Our target is a surface energy of 1.4 J/m², within 0.1 J/m², among 13 films that contain gallium. Candidates are calculated one at a time with PET-MAD-S 1.6+D3(BJ) in UPET. Earlier calculations give the mean nearest-neighbour distance for every candidate, as summarised in the following table.

| candidate | crystal structure | film | mean nearest-neighbour distance (Å) |
|---|---|---|---|
| CaGa2P2(11-20) | P6_3/mmc | 7.7 Å | 2.410 |
| Al3GaSb4(11-20) | R3m | 8.8 Å | 2.644 |
| AlGa3As3P(11-20) | R3m | 6.0 Å | 2.393 |
| AlGa2Sb2As(100) | Imm2 | 6.4 Å | 2.542 |
| GaInAsP(11-20) | P3m1 | 6.1 Å | 2.422 |
| Ga2O3(0001) | R-3c | 11.2 Å | 1.878 |
| GaInSbAs(11-20) | R3m | 4.4 Å | 2.511 |
| GaAl3N4(11-20) | P3m1 | 4.7 Å | 1.824 |
| Al2Ga3InSb6(010) | Cm | 13.1 Å | 2.656 |
| AlGaInSb3(100) | Imm2 | 6.7 Å | 2.679 |
| Al2GaAs2P(100) | Imm2 | 8.0 Å | 2.368 |
| GaAs(110) | zinc blende | 22.0 Å | 2.435 |
| GaCuSe2(110) | I-42d | 7.9 Å | 2.356 |

For films that contain gallium, earlier results indicate that the surface energy is mostly lower where the mean nearest-neighbour distance is larger. We rely on this when choosing candidates.

We begin with Al2Ga3InSb6(010), whose surface energy comes out at 0.7 J/m². The result falls short of the target, which points to a smaller mean nearest-neighbour distance. We therefore take GaCuSe2(110) (2.356 Å) and obtain 0.6 J/m². The rule of thumb fails for GaCuSe2(110), whose result moved away from the target. The mean nearest-neighbour distance is clearly not all that counts, but we keep going. Being below the target, this calls for a candidate with a smaller mean nearest-neighbour distance. Ga2O3(0001), at 1.878 Å, gives 1.5 J/m². This meets the target of 1.4 J/m² within the tolerance, so the search ends with this crystal.